Finding the share of Te replaced by Se that gives GaInTe2 (P2/m) a target lattice parameter b

At which share of Te replaced by Se does the lattice parameter b of GaInTe2 (P2/m) come to 4.0925 Å, within 0.0100 Å? We answer this with calculations using SevenNet-l3i5 in SevenNet 0.13.0. We restrict the calculations to the settings 0, 16.7, 50, 83.3 and 100 %, since the setup admits no others.

We start at 16.7 % and obtain 4.3060 Å.
Too high. A single run gives no direction, so we add a run at 83.3 %, which yields 4.1411 Å.
The direction is right and the step too small. We run next at 100 %, which yields 4.0971 Å.
This is close enough to the target of 4.0925 Å, and the protocol ends after three runs.